### Locating the pressure that yields a desired volume per atom for Lu2ScAlO6 (I4/m)

This section locates the pressure at which the calculated volume per atom of Lu2ScAlO6 (I4/m) equals 10.529 Å³, within 0.040 Å³. All runs use r2SCAN in VASP. No setting other than 0, 4, 8 and 16 GPa can be sampled.

At 0 GPa, the initial calculation yields 10.959 Å³. 4 GPa is chosen next because the value is too high and pressure lowers the volume per atom. This run gives 10.744 Å³. A straight line through the last two runs reaches the target at about 8.0 GPa. The nearest available setting, 8 GPa, gives 10.546 Å³. The result is close enough to the target of 10.529 Å³, so no further runs are needed.